Dependence of the mean nearest-neighbour distance of LiAlSn2O6 (R3) on the biaxial strain in the (0001) plane

This section determines the biaxial strain in the (0001) plane that brings the mean nearest-neighbour distance of LiAlSn2O6 (R3) to 1.9564 Å, to within 0.0020 Å, using PBEsol as implemented in VASP. Calculations are available only at the settings -1.2, 0, +1.2 and +2.4 %.

The search begins at +1.2 %, where the result is 1.9786 Å. It is established that stretching a crystal usually moves its atoms apart. Since the value so far is too high, the search moved to 0 %, where the calculation gave 1.9671 Å. The last two results, joined by a straight line, point to about -1.1 %. Since the nearest available setting is -1.2 %, the next run is made there. It gives 1.9560 Å. The target is met at -1.2 %, where the calculation gives 1.9560 Å. This took three runs.